Which biaxial strain in the (100) plane brings the density of ZrO2 (Pca2_1) to 5.65 g/cm³, give or take 0.01 g/cm³? Runs with PBE in the unnamed plane-wave code settle it. The available runs cover 0, +1, +2 and +3 % and nothing in between.

We start at 0 % and obtain 5.88 g/cm³.

The value so far is too high. Since stretching a crystal usually lowers its density, the next setting to try is +1 %, which gives 5.80 g/cm³.

A linear estimate from the last two results points to about +2.9 %. We run the nearest available setting, +3 %, and get 5.65 g/cm³.

With the target reached within the tolerance, no further runs are needed. In total the search took three runs.